### Matching a desired minimum optical phonon frequency within crystals that contain indium

This search goes through 11 crystals that contain indium to find a minimum optical phonon frequency of 57.3 cm⁻¹ within 5.0 cm⁻¹. The calculations use PBE in VASP, one candidate at a time. The mean atomic mass is available for all candidates and appears in the following table.

```
candidate    structure  mean atomic mass (u)
ScGa2InSe6       P-3m1                  77.3
Al3Ga2InN6        P31m                  34.9
SrIn2Si2        I4/mmm                  74.7
In3Ni2Au          Cmmm                 109.8
LiInO2        I4_1/amd                  38.4
Li3In       Cu3Au type                  33.9
InP2N3              Cm                  36.5
KInBr2           P-3m1                  78.4
AlIn2As2P        I-4m2                  72.9
MnAlInCu          P4mm                  65.1
AlInBiAs           R3m                 106.4
```

Among crystals that contain indium, a higher mean atomic mass mostly goes with a lower minimum optical phonon frequency. This is known from earlier results. We use it to choose the next candidate.

Starting with ScGa2InSe6, the result is 16.0 cm⁻¹. The result is below the target. A lower mean atomic mass is chosen next: MnAlInCu, with 65.1 u, which gives 99.1 cm⁻¹. A linear estimate from the last two results places the target near a mean atomic mass of 71.2 u. The closest remaining candidate is AlIn2As2P, at 72.9 u, which gives 57.8 cm⁻¹. The crystal therefore meets the target. No further candidates were examined.